## Tuning the band gap of TiPtSi (half-Heusler) by biaxial strain in the (001) plane

Exercise: at which biaxial strain in the (001) plane does the band gap of TiPtSi (half-Heusler) reach 0.849 eV, within 0.005 eV? We answer this with PBE calculations in Quantum ESPRESSO 7.5. Consider only -2.4, -1.6, -0.8 and 0 %, since runs at any other setting are not possible here.

The first run, at -2.4 %, gives 0.772 eV. At the outermost setting the value is too low. The remaining candidates all lie on one side, and the next is -1.6 %. This run gives 0.810 eV. The line through the two most recent results meets the target at roughly -0.78 %. Rounded to an available setting, this is -0.8 %, giving 0.846 eV. The result is within the tolerance of the target value, so no further run is needed. The search took three runs.